Which share of C replaced by N gives TaC (WC type) a volume per atom of 11.16 Å³, within 0.03 Å³? Runs with PBEsol in VASP are carried out until this is settled. Runs are available at 0, 25, 50, 75 and 100 % and at no other settings.

We begin at 75 % and obtain 10.79 Å³.

This is too low. Since a single run does not show in which direction to proceed, a second run is made at 25 %. It gives 11.15 Å³. Since this is within the tolerance, the search is complete.